A value of the pressure is looked for at which the lattice parameter c of VPt2Te2Se4 (P-3m1) lies within 0.03 Å of 15.17 Å. The calculations are done in VASP 6.6.1 with PBE+D3(BJ). Calculations can be run only at the following settings: 0, 2, 4 and 6 GPa.

To begin with, a calculation is made at 0 GPa. It gives 15.47 Å. The result obtained so far is too high. This can be corrected by using the fact that pressure usually shortens the lattice parameters. On that basis 4 GPa is chosen, giving 14.96 Å.

A straight line through the last two runs reaches the target at about 2.4 GPa. The nearest setting available is 2 GPa, where 15.17 Å is obtained. The difference from the target, 15.17 Å, is now within the tolerance, so the search can be ended.